Using PET-MAD-S 1.6 calculations in UPET 0.3.1, one crystal at a time, we look among 16 crystals that contain antimony for an estimated Vickers hardness of 4.2 GPa, within 0.1 GPa. From earlier calculations we have the bulk modulus for each candidate. These values are shown below.

| candidate | structure | bulk modulus (GPa) |
|---|---|---|
| Ga3InSb2P2 | R3m | 58.46 |
| Ga2In2Sb3P | Fmm2 | 49.61 |
| Al4SbAsP2 | R3m | 67.75 |
| Al2InSbP2 | P3m1 | 63.58 |
| Al4SbAsP2 | Pmm2 | 67.12 |
| AlGa3SbAs3 | Pmm2 | 61.18 |
| Al3GaInSb5 | R3m | 48.29 |
| AlGaIn2Sb2As2 | P-4m2 | 52.67 |
| AlIn2SbAs2 | I-4m2 | 56.40 |
| Al2Ga2SbAs3 | Pmm2 | 62.58 |
| Al2GaSb2As | I-4m2 | 55.47 |
| InB2Sb3 | Imm2 | 73.97 |
| Al4Sb2AsP | Cm | 60.57 |
| AlGa2Sb2P | P3m1 | 55.71 |
| Al3Sb2As | I-4m2 | 55.38 |
| GaIn3Sb3P | Amm2 | 48.39 |

Among crystals that contain antimony, earlier results show that a higher bulk modulus mostly goes with a higher estimated Vickers hardness. This trend helps us decide which candidate to try next. Beginning with Ga2In2Sb3P, we find 4.0 GPa. This is too low, so we turn to a crystal with a higher bulk modulus: AlGaIn2Sb2As2, whose bulk modulus is 52.67 GPa. It gives 4.1 GPa. The result meets the condition, so this is the crystal sought, found after two runs.